The question for this part of the work was which of 10 crystals of three elements reaches a mean nearest-neighbour distance of 1.911 Å, within 0.020 Å. We answered it with PBE+D3(BJ) calculations in VASP, one candidate after another. The table below gives the mean atomic mass of each candidate, which was known before the search began.

\begin{tabular}{lrr}
\hline
candidate & structure & mean atomic mass (u) \\
\hline
PtSO & P4/nmm & 81.0 \\
GaInTe2 & Pm & 109.9 \\
RbCuO & I4/mmm & 55.0 \\
Al6PN5 & P-6m2 & 21.9 \\
WTeC & Cmc2\_1 & 107.8 \\
NbTeSe & P-6m2 & 99.8 \\
Al4Se3S & Pm & 47.1 \\
W2SeS3 & C2/m & 90.5 \\
Mo2TeS3 & Cm & 69.3 \\
Pt4SeS7 & P3m1 & 90.3 \\
\hline
\end{tabular}

For crystals of three elements, previous results indicate that the mean nearest-neighbour distance tends to be larger where the mean atomic mass is higher, and the choice of the next candidate followed this trend.

1. For NbTeSe, the first candidate, the mean nearest-neighbour distance turned out to be 2.694 Å.
2. This is too high, so we turned next to a crystal with a lower mean atomic mass, namely Al6PN5, whose mean atomic mass is 21.9 u. It gave 1.903 Å.

The search therefore stopped with this crystal as the one being looked for.